Task: find the pressure that gave GaN (zinc blende) a maximum zone-centre phonon frequency without LO shift of 882.7 cm⁻¹, to within 0.8 cm⁻¹. The calculations were done with Stillinger-Weber in LAMMPS. Only 0, 1.5, 3 and 4.5 GPa were open to calculation, so the answer had to be chosen from among these values.

At 0 GPa, the first calculation gave 866.6 cm⁻¹. With the first run at the end of the available range and its result too low, every remaining candidate lay on one side. We took 1.5 GPa next and obtained 872.0 cm⁻¹.

A straight line through the last two runs reached the target at about 4.5 GPa. The nearest available setting was 4.5 GPa, which gave 882.7 cm⁻¹. With the result inside the tolerance around the target of 882.7 cm⁻¹, the search finished after three runs.